### Picking out one of the crystals that contain scandium with a given heat capacity at 300 K

We have 11 crystals that contain scandium and want the one whose heat capacity at 300 K is 23.8 J/(K·mol of atoms), within 0.4 J/(K·mol of atoms). Each candidate gets its own PET-OMAD-S calculation in UPET 0.3.1, one after another.

The table below gives the mean atomic mass, which we already have for each candidate.

<table>
<tr><th>candidate</th><th>mean atomic mass (u)</th></tr>
<tr><td>LaScO3 (P-6m2)</td><td>46.4</td></tr>
<tr><td>ScZr3Ru4 (Im-3m)</td><td>90.4</td></tr>
<tr><td>ScH2 (fluorite)</td><td>15.7</td></tr>
<tr><td>ScIn3 (Cu3Au type)</td><td>97.4</td></tr>
<tr><td>ScVO4 (Cmcm)</td><td>26.6</td></tr>
<tr><td>Y3ScNi4Bi4 (P-43m)</td><td>115.2</td></tr>
<tr><td>Sc2TiB6 (R-3m)</td><td>22.5</td></tr>
<tr><td>ScInAu2 (Heusler)</td><td>138.4</td></tr>
<tr><td>MgSc3B8 (P6/mmm)</td><td>20.5</td></tr>
<tr><td>ScTi (Pmma)</td><td>46.4</td></tr>
<tr><td>Sc3InC (Pm-3m)</td><td>52.3</td></tr>
</table>

We lean on earlier results for crystals that contain scandium here, which show that those with a higher mean atomic mass mostly also have a higher heat capacity at 300 K.

We start with Sc3InC, and its heat capacity at 300 K comes out as 22.0 J/(K·mol of atoms). Since that is too low, ScZr3Ru4, with a higher mean atomic mass of 90.4 u, is next. Result: 23.6 J/(K·mol of atoms). With that result, close to 23.8 J/(K·mol of atoms), this crystal is the one the search was looking for.